The aim is to locate the share of Ge replaced by C for which the estimated Vickers hardness of Si4Ge5Sn (Cm) comes to 17 GPa within 1 GPa, using PET-OMAD-S in UPET 0.3.1. Runs are only possible at 20, 60, 80 and 100 %, so the answer has to come from one of those settings.

The first run, at 20 %, gives 7 GPa. The first run used the setting at the very end of the range, and its result was too low, so the search continued with the settings on the only side left, beginning with 60 %. It gave 11 GPa.

The last step went the right way but not far enough, so the next run is further on at 80 %, giving 16 GPa. That is within the tolerance of the target, so the search stops here.